The search ran over 14 films with (11-20) faces, looking for an electron affinity of 4.512 eV within 0.080 eV. Candidates were calculated one after another with r2SCAN in VASP.

The table below gave the band gap for every candidate, taken from earlier calculations.

```
candidate         crystal structure             film  band gap (eV)
CdTe(11-20)                wurtzite           13.8 Å            1.8
PbS(11-20)                   P6_3mc            4.1 Å            2.1
SiGe2C(11-20)                  P3m1            7.1 Å            0.3
CaCuP(11-20)               P6_3/mmc            8.0 Å            1.0
Si2GeSn(11-20)                  R3m  6.2 Å, H-capped            1.7
Si3Ge4C(11-20)                 P3m1            3.7 Å            0.9
HfSiC2(11-20)                   R3m            6.6 Å            1.1
ScAl2InN4(11-20)               P3m1            6.6 Å            1.9
Hg2TeSe(11-20)                  R3m            4.6 Å            1.5
SnPbSe2(11-20)                 R-3m           17.3 Å            0.8
Cd4Te2SeS(11-20)                R3m            4.4 Å            2.4
ScGaN2(11-20)                  P3m1           10.1 Å            2.3
GaInAs2(11-20)                  R3m            8.3 Å            1.4
KClO3(11-20)                    R3m           14.3 Å            5.8
```

The choice was guided by earlier results for films with (11-20) faces, where those with a larger band gap mostly had a smaller electron affinity.

We picked Si2GeSn(11-20) to start with, and it came out at 3.142 eV. That was too low, so the next crystal had a smaller band gap. It was SiGe2C(11-20), with 0.3 eV, and it gave 4.544 eV. So this was the crystal we had been looking for.